At which pressure does the volume per atom of MgZrAl2O6 (R32) come to 9.45 Å³, within 0.01 Å³? This is answered with PBE in VASP. Values can be obtained at 0, 1.5, 3, 4.5 and 6 GPa, but not in between.

At 0 GPa, the first run gives 9.67 Å³.

The result so far is too high. Since pressure lowers the volume per atom, the next setting is 1.5 GPa. It gives 9.60 Å³.

A straight line through the last two points crosses the target at about 4.7 GPa. The run at 4.5 GPa, the nearest setting, gives 9.45 Å³.

The result is close enough to the target. The search took three runs.